## The biaxial strain in the (001) plane that gives NaNiO2 (C2/m) a chosen mean nearest-neighbour distance

The task is to find a biaxial strain in the (001) plane for NaNiO2 (C2/m). At that biaxial strain in the (001) plane, the mean nearest-neighbour distance should be 1.9807 Å, within 0.0007 Å. Calculations with LDA in CP2K 2026.2 answer this. The settings at which a calculation may be performed are restricted to -0.75, 0, +0.75 and +1.5 %.

The first result is 1.9843 Å. It comes from the run at 0 %. So far the result was too high. It is known that stretching a crystal usually moves its atoms apart. That pointed to -0.75 % as the next setting. The run gave 1.9809 Å. The target is met within the tolerance. That ends the search after two runs.